Calculations with revPBE in FLEUR, one candidate at a time, are used to find which of 12 crystals that contain indium has a minimum direct gap of 1.521 eV, within 0.060 eV. A relaxation with PBE preceded these calculations and provided the crystal structures. For each candidate, the mean atomic mass is known in advance. It is listed here.

```json
[
  {"candidate": "InAlN2", "structure": "P3m1", "mean atomic mass (u)": 42.45},
  {"candidate": "ScInO3", "structure": "R3c", "mean atomic mass (u)": 41.55},
  {"candidate": "GaInP2", "structure": "P-4m2", "mean atomic mass (u)": 61.62},
  {"candidate": "In2O3", "structure": "R-3c", "mean atomic mass (u)": 55.53},
  {"candidate": "Al3In2N5", "structure": "R-3m", "mean atomic mass (u)": 38.06},
  {"candidate": "Sc3InN4", "structure": "Cmmm", "mean atomic mass (u)": 38.21},
  {"candidate": "AlInO3", "structure": "R3c", "mean atomic mass (u)": 37.96},
  {"candidate": "ScAl2InN4", "structure": "P2/m", "mean atomic mass (u)": 33.72},
  {"candidate": "In3I2Br", "structure": "P-6m2", "mean atomic mass (u)": 113.03},
  {"candidate": "InP", "structure": "wurtzite", "mean atomic mass (u)": 72.90},
  {"candidate": "AlInCu2O4", "structure": "P-3m1", "mean atomic mass (u)": 41.61},
  {"candidate": "TaInSn2O6", "structure": "P4/mmm", "mean atomic mass (u)": 62.92}
]
```

Since earlier results for crystals that contain indium show the minimum direct gap mostly falling as the mean atomic mass rises, we choose candidates with this in mind.

We start with ScInO3 (R3c). The calculation gives 2.779 eV. The result is above the target. The next candidate should have a higher mean atomic mass, so we take InP (72.90 u) and obtain 0.604 eV. The linear estimate from the last two results is a mean atomic mass of about 59.68 u. We take GaInP2, whose mean atomic mass of 61.62 u is nearest, and obtain 0.858 eV. Since the value is too low, we look for a lower mean atomic mass. InAlN2, at 42.45 u, gives 0.929 eV. We are below the target, so we move to AlInCu2O4, with a lower mean atomic mass of 41.61 u. Its result is 1.253 eV. Let us take stock. The rule behind the search, applied to the results we have, says the wanted crystal should have a mean atomic mass from 41.55 u to 41.61 u. Checking the untried candidates shows that none has a value there. The search therefore finishes without a match, and the closest result is still AlInCu2O4's, at 1.253 eV.